The question addressed is which biaxial strain in the (001) plane brings the density of Ga6P5N (C222) to 4.155 g/cm³, within 0.009 g/cm³. Answers are obtained from PBE calculations carried out in VASP 6.6.1. Calculations are available only at the following settings: -1.2, 0, +1.2 and +2.4 %.

A first calculation is made at 0 % and returns 4.262 g/cm³.

So far the value is too high. It is known that stretching a crystal usually lowers its density. The search therefore moves to +2.4 %, and the result is 4.151 g/cm³.

This agrees with the target of 4.155 g/cm³ within the tolerance, and the search ends after two runs.

Interpolating between the calculated points, the setting for exactly 4.155 g/cm³ is estimated at about +2.31 %.